We seek, among 14 films with (11-20) faces, a crystal whose electron affinity is 3.5 eV, to within 0.1 eV. Candidates are calculated one after another with WC in SIESTA. The calculations start from structures relaxed with another method, r2SCAN.

For each candidate, the band gap is already known from previous calculations. The table below shows these values.

```
candidate,crystal structure,film,band gap (eV)
SnPb2Te2Se(11-20),P-3m1,8.9 Å,0.77
In2AsP(11-20),R3m,6.3 Å,0.58
Ga2In3As5(11-20),R3m,8.4 Å,1.07
Ge3Sn(11-20),P3m1,"4.2 Å, H-capped",2.69
GaInO3(11-20),R3c,7.9 Å,1.37
SiC2(11-20),P3m1,5.9 Å,0.38
YAlO3(11-20),R-3c,10.5 Å,4.15
GaAlN2(11-20),P3m1,6.3 Å,2.30
GeSn4Te4Se(11-20),R3m,6.5 Å,0.64
K4HgP2(11-20),R-3m,5.6 Å,1.07
Al3AsPN(11-20),P3m1,7.3 Å,1.32
In5As4P(11-20),R3m,6.4 Å,0.54
MgZn4Te5(11-20),R3m,6.5 Å,1.85
MgHgTe2(11-20),R3m,4.6 Å,2.23
```

Among films with (11-20) faces, a larger band gap has in earlier results mostly gone together with a smaller electron affinity. The search draws on this tendency.

1. The search starts with Ga2In3As5(11-20). The result is 3.9 eV.
2. The value lies above the target. A larger band gap is called for, and GaInO3(11-20), at 1.37 eV, gives 5.5 eV.
3. For GaInO3(11-20), the value moved the wrong way. So the band gap does not decide the matter alone. The search proceeds. The next candidate, Ge3Sn(11-20), has a larger band gap of 2.69 eV, since the last result was too high. It gives 2.6 eV.
4. The last two results define a straight line. It reaches the target at a band gap of roughly 2.28 eV, so GaAlN2(11-20), at 2.30 eV, is next. Its value is 3.5 eV.

The result falls within the tolerance around the target. This crystal is therefore the one looked for, found after four runs.